## Finding the biaxial strain in its plane that gives GaIn3Te4 (single layer) a set ionisation energy

At which biaxial strain in its plane does the ionisation energy of GaIn3Te4 (single layer) come to 5.705 eV, within 0.006 eV? We find out with HSE06 in VASP. PBE provides the relaxed structures. The calculations here start from them. Only a fixed set of settings is available: -1.5, 0, +1.5 and +3 %.

We begin with +1.5 %. This gives 5.720 eV.
The value is too high. One run does not show which way to go, so we try 0 %. It gives 5.792 eV.
This moves away from the target. So the next run uses +3 %, in the opposite direction. It yields 5.705 eV.
We are within the tolerance now, and the search stops after three runs.